# Finding the share of W replaced by Se at which WO3 (R-3c) reaches a given volume per atom

Consider WO3 (R-3c). Calculations with r2SCAN in VASP are used to find the share of W replaced by Se at which its volume per atom equals 13.158 Å³, to within 0.200 Å³. In this exercise the calculations can be carried out only at the settings 0, 25, 50, 75 and 100 %, so the answer must be chosen from among these values.

We begin at 75 % and obtain 10.164 Å³. The value is below the target. Since one run alone does not show the direction, we try 25 % next and obtain 11.855 Å³.

The value moved the right way, though not far enough. A run further on, at 0 %, gives 13.135 Å³. The result is within the tolerance of the target, so we stop here, having made three runs.